## Selecting from crystals that contain iodine by density

Of 13 crystals that contain iodine, one was sought with a density of 6.08 g/cm³, within 0.08 g/cm³. The density was calculated candidate by candidate, using rVV10 in the unnamed code.

Before the runs, the mean atomic mass of all candidates was available, as follows.

```
candidate,mean atomic mass (u)
Al2Ga4As3I3 (Cm),78
ZnI2 (P4_2/nmc),106
TiAlI6 (R3),105
Al4Ga2As3I3 (Cm),71
MgI2 (CdI2 type),93
BiTeI (P3m1),154
HgH4C3I2N (P-1),46
Ga2IN (P3m1),70
YPbAsI2 (P-6m2),125
CdI2 (P4_2/nmc),122
PbI2 (P3m1),154
PbH9C3I (P2_1/m),27
HgI2 (P4_2/nmc),151
```

Among crystals that contain iodine, a higher mean atomic mass had mostly gone with a higher density in earlier results. The search was steered by this.

1. The first crystal calculated was Al2Ga4As3I3, with a result of 4.43 g/cm³.
2. To bring the value up toward the target, a higher mean atomic mass was tried: BiTeI, at 154 u, which gave 6.56 g/cm³.
3. The last two results, joined by a straight line, placed the target near a mean atomic mass of 137 u. The nearest candidate left, YPbAsI2 at 125 u, was run next and gave 4.65 g/cm³.
4. A linear estimate gave a mean atomic mass of about 147 u for the target. Among the remaining crystals, HgI2 (151 u) came nearest. It gave 6.13 g/cm³.

HgI2 met the target with 6.13 g/cm³, after four runs.